Screening crystals of the WC type for a set Fermi velocity

Which of 8 crystals of the WC type has a Fermi velocity of 7.299 ×10⁵ m/s, within 0.300 ×10⁵ m/s? We calculate the Fermi velocity of one candidate at a time with PBEsol in Elk 10.4.9.

The following table gives the known mean atomic mass of each candidate.

| candidate | mean atomic mass (u) |
|---|---|
| WN | 98.9 |
| PbBi | 208.1 |
| NbAs | 83.9 |
| GeS | 52.3 |
| PbAs | 141.1 |
| NbP | 61.9 |
| PbSb | 164.5 |
| TiS | 40.0 |

In earlier results for crystals of the WC type, candidates whose mean atomic mass is higher mostly have a Fermi velocity that is higher. This guides which one the search tries. PbSb goes first, with a Fermi velocity of 11.320 ×10⁵ m/s. To bring the value down, we try WN, with a mean atomic mass of 98.9 u, which is lower. It returns 7.231 ×10⁵ m/s. With that, the search finds its crystal and ends.